The search varies the pressure until the change in volume per atom of Ta2NbW2C5 (R-3m) matches −1.714 % within 0.100 %, using PBEsol in Quantum ESPRESSO 7.5. Runs are possible at 2.5, 5, 7.5 and 10 GPa only.

Starting at 10 GPa, the calculation gives −2.615 %. The first result, from a setting at the end of the range, lies below the target. The remaining settings all lie on one side, and the search picks 5 GPa from them. This run returns −1.352 %. The last two runs, joined by a straight line, point to about 6.4 GPa. The search takes 7.5 GPa, the nearest available, and obtains −1.994 %. No available setting meets the target of −1.714 %. It lies between the results for the neighbouring settings 5 GPa and 7.5 GPa, neither of which comes close enough. The nearer one, 7.5 GPa, gives −1.994 %, and linear interpolation places the target near 6.4 GPa.